**Finding a crystal with a target Young's modulus among crystals that contain aluminium**

Which of 13 crystals that contain aluminium has a Young's modulus of 154.7 GPa, within 10.0 GPa? To answer this, we run PET-MAD-S 1.6 calculations in UPET, one candidate at a time.

Earlier calculations supply the formation energy for all candidates, and I list them here.

```
candidate         structure  formation energy (eV/atom)
AlGaIn2SbAs3           Pmm2                       −0.38
ScAl2Ga3As6            P31m                       −0.56
ScAlIn2N4                Pm                       −0.89
AlIn4As3N2               C2                       −0.30
Al3Ga2AsP4              R3m                       −0.63
Al2Pt          antifluorite                       −0.96
Al2GaIn3As4P2            P1                       −0.47
VAlN                 P4/nmm                       −0.70
Al2In4As3N3            P3m1                       −0.20
Al2AsP                P-6m2                       −0.36
Sc3Al2N5               Immm                       −1.86
Al2GaBN4              I-42m                       −1.16
Al2Ga2PN3                Pm                       −0.82
```

Among crystals that contain aluminium, a higher formation energy mostly goes with a lower Young's modulus, according to earlier results. This guides which candidate I pick next.

1. For the first candidate, Al2AsP, we obtain 93.5 GPa.
2. Because the result is too low, we move to a lower formation energy and choose Al3Ga2AsP4 (−0.63 eV/atom). Its result is 115.5 GPa.
3. The last two results suggest, by a straight line, a formation energy of about −1.11 eV/atom for the target. Among the candidates left, Al2GaBN4 (−1.16 eV/atom) is nearest, and its result is 369.2 GPa.
4. A linear estimate from the last two results points to a formation energy of about −0.71 eV/atom. VAlN comes closest among those left, with −0.70 eV/atom, and gives 160.3 GPa.

The result falls within the tolerance, so this is the crystal the search is after.